In this part we want to find the biaxial strain in the (001) plane at which the mean nearest-neighbour distance of CdSnSb2 (I-42d) reaches 2.8059 Å, within 0.0010 Å. To answer this we ran calculations with PBEsol in GPAW 26.7.0. Only the settings -1.5, -0.75, 0, +0.75 and +1.5 % were possible for the runs.

The run at 0 % comes out at 2.7956 Å.

So far the value is too low. We know that stretching a crystal usually moves its atoms apart, so the next step was +1.5 %, which gave 2.8097 Å.

A straight line through the last two runs reaches the target at about +1.10 %. The nearest setting we can use is +0.75 %, and it gives 2.8026 Å.

Neither +0.75 % nor +1.5 % gets within the tolerance of the target, even though 2.8059 Å lies between their results and no setting lies between them. The best we have is +0.75 % at 2.8026 Å. Interpolating linearly gives an estimate of about +1.10 %.